Screening point defects in crystals that contain gallium for a crystal with a given defect formation energy

This section identifies a crystal among 11 point defects in crystals that contain gallium whose defect formation energy equals 4.080 eV within 0.200 eV. Each candidate is calculated in turn with PBEsol in VASP 6.6.1.

The following table collects the maximum shift of a host atom of each candidate as obtained in earlier calculations.

| candidate | crystal structure | defect | max. shift of a host atom (Å) |
|---|---|---|---|
| Ga2InSb2P | Imm2 | Ga vacancy (next to 2 P and 2 Sb), cell of 29 atoms | 0.5 |
| AlGaSbP | Pmm2 | Sb-on-Ga antisite, cell of 32 atoms | 0.4 |
| Al2GaIn3Sb6 | P-4m2 | Al vacancy, cell of 23 atoms | 0.4 |
| Ga4GeO8 | C2/m | O vacancy (next to 4 Ga), cell of 25 atoms | 0.5 |
| Sc2AlGaO6 | R3 | O vacancy (site 2 of 2), cell of 39 atoms | 0.5 |
| Ga2InSb2As | P3m1 | As-on-Sb antisite (next to 4 Ga), cell of 24 atoms | 0.1 |
| GaIn5As2P4 | Cm | As vacancy (next to 4 In), cell of 23 atoms | 0.5 |
| Al3GaInP5 | R3m | P vacancy (site 2 of 5), cell of 29 atoms | 0.4 |
| Ga3SbAsP | Imm2 | Sb interstitial, cell of 31 atoms | 1.4 |
| GaAl3N4 | P3m1 | Al interstitial, cell of 33 atoms | 1.1 |
| ZnGa4CdO8 | F-43m | Cd-on-Ga antisite, cell of 28 atoms | 0.2 |

The choice follows a trend from earlier results: among point defects in crystals that contain gallium, a larger maximum shift of a host atom mostly comes with a higher defect formation energy. The search begins with the O vacancy in Sc2AlGaO6, which yields 5.519 eV. To bring the value down, we move to the Cd-on-Ga antisite in ZnGa4CdO8, which has a smaller maximum shift of a host atom (0.2 Å). Its result is 4.143 eV. This crystal is therefore the one we look for, and the search ends.